**A search among crystals that contain cobalt for a given Young's modulus**

The task is to identify, among 11 crystals that contain cobalt, one with a Young's modulus of 44.0 GPa within 5.0 GPa. Calculations with SevenNet-0 in SevenNet are carried out for one candidate at a time. Earlier calculations give the following values of the volume per atom for the candidates.

| candidate | structure | volume per atom (Å³) |
|---|---|---|
| Co2Rh | CdI2 type | 12.0 |
| CoSiGe | P4/nmm | 13.9 |
| ZrHfCo4Si4 | Cmmm | 13.5 |
| ZnAlFe2Co4 | P4/mmm | 11.7 |
| MnZnCo2F8 | Pm | 12.6 |
| BaMnCoGe2 | Fdd2 | 20.8 |
| MnCoNi5Pt | Pmmm | 11.7 |
| CoCu | R-3m | 11.4 |
| TaCo3Rh3W | P-4m2 | 13.5 |
| TaCo2Ag | P4/mmm | 13.9 |
| Co4Cu | Cm | 11.1 |

Within crystals that contain cobalt, earlier results suggest that the Young's modulus is mostly lower where the volume per atom is larger. The candidates are chosen with this in mind. The search started from TaCo2Ag, for which the calculated Young's modulus is 117.3 GPa. The last result is too high, so a crystal with a larger volume per atom was taken next: BaMnCoGe2, with a volume per atom of 20.8 Å³. It gave 42.4 GPa. As this agrees with the target of 44.0 GPa, the crystal in question is the one sought, found after two runs.